### Target density among crystals that contain cobalt

Among 13 crystals that contain cobalt, a crystal with a density of 11.0 g/cm³, within 0.2 g/cm³, is sought. Each candidate is calculated in turn with PET-OMat-S using UPET 0.3.1. The mean atomic mass of each candidate is already known and is listed below.

| candidate | mean atomic mass (u) |
|---|---|
| Co4AgPdSn2 (R3m) | 85.9 |
| MnAl5Co2CuPt (Pm) | 56.6 |
| FeCoB (Ima2) | 41.9 |
| Co4Pd (Immm) | 68.4 |
| Sr2CoCuO6 (P4/mmm) | 39.4 |
| FeCo2Pd (P4/mmm) | 70.0 |
| CoRu3Mo3 (R3m) | 92.9 |
| FeCo (C2/m) | 57.4 |
| InCo3AgBi (P-6m2) | 101.4 |
| CoCu5Pt (Cm) | 81.7 |
| Li2TaCo3O8 (R-3m) | 35.7 |
| Fe3Co2Ni (P4/mmm) | 57.3 |
| CaCoNiSi2 (I-4m2) | 42.8 |

In earlier results for crystals that contain cobalt, the density is mostly higher when the mean atomic mass is higher. This relation is used to select the next candidate. The search starts with Co4Pd, which gives 9.6 g/cm³. Too low. Moving to a higher mean atomic mass, the next candidate is CoCu5Pt (81.7 u), with a result of 11.0 g/cm³. At 11.0 g/cm³, the result for CoCu5Pt meets the target. In total, two runs were made.